# Tuning the volume per atom of PdTe2 (CdI2 type) by biaxial strain in the (0001) plane

At which biaxial strain in the (0001) plane does PdTe2 (CdI2 type) have a volume per atom of 24.4 Å³? Tolerance 0.1 Å³. Runs use PBEsol in the unnamed plane-wave code. We can compute at -2.4, -1.2, 0, +1.2 and +2.4 % and at no other settings.

Initial setting 0 %. Got 23.9 Å³.

The result is too low. From physics, stretching a crystal usually gives it more volume. So the search goes to +1.2 %. It gives 24.1 Å³.

A line through the last two points hits the target near +3.0 %. Closest option is +2.4 %. Got 24.4 Å³.

Result at +2.4 % is 24.4 Å³. That meets 24.4 Å³. Stopping here.